The question was at which biaxial strain in its plane the work function of VWSe4 (single layer) reached 5.43 eV, within 0.01 eV. It was answered with PBEsol calculations in VASP 6.6.1. Runs were available for 0, +1, +2 and +4 %, and only for these.

At 0 %, the starting point, the result was 5.38 eV. The first run used a setting at one end of the range and gave a value that was too low. The search therefore moved to the only side left and tried +1 %, which gave 5.39 eV. From the last two runs, a linear estimate placed the target near +5.0 %. Since +4 % was the closest available setting, it was used, giving 5.50 eV. Taking a straight line through the previous two runs, the target lay at about +2.1 %. +2 % was the nearest setting available and gave 5.43 eV. The search ended here, since the result was within the tolerance.